In this example we search for a value of the biaxial strain in the (11-20) plane. At that value, the volume per atom of TaSi2 (P6_222) should be 14.2 Å³, give or take 0.1 Å³. We use PBE in GPAW 26.7.0 for every run. Keep in mind that only a few settings are available. They are -2.25, -1.5, -0.75 and 0 %.

We begin at 0 %. The first run gives 14.7 Å³. The current value is too high. Here the physics helps, since stretching a crystal usually gives it more volume. The next setting is therefore -0.75 %. It gives 14.5 Å³. The last step went the right way. It did not go far enough. So we continue to -2.25 %, which gives 14.2 Å³. This result is within the tolerance. No more runs are needed.